## A target elastic constant C11 among crystals that contain sulfur

An elastic constant C11 of 319 GPa, within 10 GPa, is sought among 14 crystals that contain sulfur. Candidates are calculated one after another with PET-OMat-S in UPET 0.3.1. Earlier calculations give the mean nearest-neighbour distance of each candidate. The table below lists them.

```
candidate,mean nearest-neighbour distance (Å)
Al3GaS6 (R3),2.4003
BeAg2SnS4 (I-4),2.2782
AlTlSeS (P4/mmm),2.7988
MgHg4SeS4 (R3m),2.5699
MgZn2Se2S (I-4m2),2.4528
Hf3P2S3 (P-62m),2.5645
Na6GeS (P-6m2),2.9540
LiBiS2 (R-3m),2.7668
Mn3RuS8 (R-3),2.2654
Cd2HgS3 (P3m1),2.5752
Mg2Zn3SeS4 (R3m),2.4017
Cd8TeSe4S3 (R3m),2.6312
HfSiS (P4/nmm),2.6019
NaVSO2 (P4/mmm),2.1452
```

Earlier results for crystals that contain sulfur show that those with a larger mean nearest-neighbour distance mostly have a lower elastic constant C11. This trend guided the choice of candidates.

The search begins with Al3GaS6, which gives 163 GPa.

The result is below the target. So the next candidate has a smaller mean nearest-neighbour distance: NaVSO2, at 2.1452 Å. It gives 319 GPa.

This crystal is therefore the one sought.